Here we have 12 crystals that contain aluminium, and we want the one whose minimum direct gap is 2.506 eV, within 0.200 eV. We'll compute minimum direct gap candidate by candidate with PBE in GPAW 26.7.0. Before any of this, the crystal structures were relaxed using PBEsol. Here's the mean atomic mass of each candidate, which we already know:

```
candidate           mean atomic mass (u)
Al2GaN3 (I-4m2)                       28
Ta3Al3N8 (Pm)                         53
Al2In2AsP3 (Amm2)                     56
AlGaIn2N4 (Pm)                        48
MgZnAl4O8 (F-43m)                     23
Al2Ga2SbAs3 (Fmm2)                    67
NaAlTe2 (I4/mcm)                      76
Al3GaO6 (R-3)                         25
AlGaO3 (R-3c)                         29
TaAlO4 (I-4m2)                        45
ScAl2GaN4 (P2/m)                      28
Al2O3 (C2/c)                          20
```

Looking at earlier results for crystals that contain aluminium, we see that a higher mean atomic mass usually comes with a smaller minimum direct gap. That tells us where to look.

Starting with AlGaO3, the result is 3.074 eV.

The value being too high, the search turns to AlGaIn2N4, which has a higher mean atomic mass (48 u). Its calculated value is 0.698 eV.

Since the result is below the target, we pick TaAlO4 with its lower mean atomic mass of 45 u. That gives 2.556 eV.

This crystal fits, and the search ends after three runs.